### Biaxial strain in the (0001) plane as a control parameter for the strain normal to the plane of Zr2CN (R-3m)

For Zr2CN (R-3m), the biaxial strain in the (0001) plane is sought at which the strain normal to the plane comes to -0.309 %, with a tolerance of 0.060 %. Each run is a PBEsol calculation in GPAW. Calculations are available only at -1, -0.5, +0.5 and +1 %.

The first run, at -0.5 %, gives 0.317 %.

It is known that a crystal that is stretched in a plane usually gets thinner across it. Given a result that is too high, the search continued with +1 %, which gave -0.638 %.

From a linear estimate through the last two points, the target lies at about +0.48 %. The next run therefore uses +0.5 % and gives -0.318 %.

The result is close enough to -0.309 % to lie within the tolerance, so the search stops here.